Sought is the share of Si replaced by Pb at which Si3Sn (P3m1) has a mean nearest-neighbour distance of 2.60 Å, within 0.03 Å. Calculations with PET-OMAD-S in UPET are used. Results can be obtained at 0, 33.3, 66.7 and 100 % and at no intermediate or additional settings.

The calculation at 0 % yields 2.42 Å. The opening run at the outermost setting gave too low a value. The search was accordingly continued on the only side left, with 66.7 %, for which 2.74 Å was obtained. A straight line through the last two runs reaches the target at about 38 %. The nearest available setting is 33.3 %, which gives 2.62 Å. This result lies within the tolerance of the target value, so no further runs were made.